## Biaxial strain in the (001) plane required for a target minimum optical phonon frequency in LaCuSeO (P4/nmm)

LaCuSeO (P4/nmm): the biaxial strain in the (001) plane is sought at which the minimum optical phonon frequency equals 62.88 cm⁻¹ within 0.80 cm⁻¹. Runs use PBEsol in Quantum ESPRESSO 7.5. Runs are available only at -2.4, -1.6, -0.8 and 0 %.

Starting at -0.8 %, the calculation gives 57.52 cm⁻¹. Since the value is too low and a single run gives no direction, the next run is at -1.6 %. Result: 63.40 cm⁻¹. The result lies within tolerance. Total: two runs. By interpolation, the value 62.88 cm⁻¹ is reached at about -1.529 %.